### Finding the pressure that gives ZrCl4 (P2/c) the wanted band gap

To find the pressure that gives ZrCl4 (P2/c) a band gap of 4.9 eV (within 0.1 eV), I ran GPAW with HSE06@PBE at several settings. All crystal structures come from an earlier relaxation with r2SCAN+D3(BJ). We can only run it at 0, 2, 4 and 8 GPa.

First I tried 0 GPa. The result was 5.2 eV. The value from the first run was too high, and that run already used an extreme setting. So the search can only go one way. 4 GPa comes next and gives 4.7 eV.

From the last two runs, a linear estimate gives roughly 2.4 GPa. So I ran 2 GPa, the nearest setting. That gave 4.9 eV. This lies within the tolerance of the target. The search took three runs.

Here are all the runs, in the order I made them.

| pressure (GPa) | band gap (eV) |
|---|---|
| 0 | 5.2 |
| 4 | 4.7 |
| 2 | 4.9 |